Goal: the biaxial strain in the (0001) plane at which the minimum direct gap of SnS2 (P6_3mc) reaches 1.368 eV, within 0.002 eV. Calculations with LDA in FLEUR answer this. Relaxation of the structures was done earlier, with r2SCAN+D3(BJ). Calculations can be run at -1, 0, +1 and +2 % and at no other settings.

The first run, at 0 %, gives 1.364 eV. Too low. One point gives no direction, so the second run is at +2 %, giving 1.200 eV. Wrong direction. We switch to the other side, -1 %, and get 1.369 eV. This is within tolerance of the target, so the search ends. Exactly 1.368 eV would follow at about -0.80 %, interpolating between the runs.